Using UPET 0.3.1 with PET-MAD-S 1.6, we search for the biaxial strain in the (0001) plane at which the density of Al3CuIrMo3 (P3m1) equals 8.09 g/cm³ to within 0.02 g/cm³. For this question, results are available only for -2, -1, 0, +1 and +2 %.

A first run at 0 % gives a value of 8.31 g/cm³. The result is too high. Physics helps with the next choice here: stretching a crystal usually lowers its density. Following this, we move to +2 %, which gives 8.08 g/cm³. With this, the target of 8.09 g/cm³ is met within the tolerance, and we stop.